The strain normal to the plane of ReW2MoTe8 (Pm) depends on the biaxial strain in the (001) plane. Using PBE+D3(BJ) in VASP 6.6.1, we search for the setting that brings it to 1.2 %, within 0.2 %. The setup permits calculations at -1.6, -0.8, +0.8 and +1.6 %, and no other values can be chosen.

At -1.6 %, the calculation yields 2.1 %.

Because the current value is too high and a crystal that is stretched in a plane usually gets thinner across it, the setting is moved accordingly. The run at -0.8 % gives 1.2 %.

Since this is within the tolerance, the search is complete.